A target minimum direct gap among crystals that contain carbon

Which of 12 crystals that contain carbon has a minimum direct gap of 2.020 eV, within 0.100 eV? The minimum direct gap is calculated with LDA in VASP 6.6.1 for one candidate at a time. All calculations start from structures relaxed beforehand with PBEsol. The table below lists each candidate together with its mean atomic mass, which is known beforehand.

| candidate | structure | mean atomic mass (u) |
|---|---|---|
| MgCO3 | R-3c | 16.86 |
| Na2Zn2TeC | Pmm2 | 52.73 |
| HfSi4C5 | R3m | 35.09 |
| VAlC2 | R3m | 25.49 |
| Si4SnC5 | R3m | 29.11 |
| Sr2Li2TeC | Pmn2_1 | 54.79 |
| GeSn6C5 | R3 | 70.41 |
| Na3AlSeC | Ima2 | 31.16 |
| ZnSiCS | R3m | 34.38 |
| Ge3CO8 | C2 | 29.82 |
| SnC | zinc blende | 65.36 |
| ZrSiC2 | R3m | 35.83 |

Among crystals that contain carbon, a higher mean atomic mass mostly goes with a smaller value of minimum direct gap, according to earlier results. The search makes use of this. The calculation for Ge3CO8, taken first, yields 3.359 eV. Too high a value calls for a higher mean atomic mass, so Na2Zn2TeC (52.73 u) follows. It gives 0.365 eV. A straight line through the previous two results reaches the target at a mean atomic mass of about 40.07 u. Calculating ZrSiC2, the closest remaining candidate at 35.83 u, gives 0.951 eV. The result lies below the target. The search therefore moves to ZnSiCS, whose mean atomic mass is lower at 34.38 u, and obtains 1.957 eV. This crystal fulfils the condition, which concludes the search.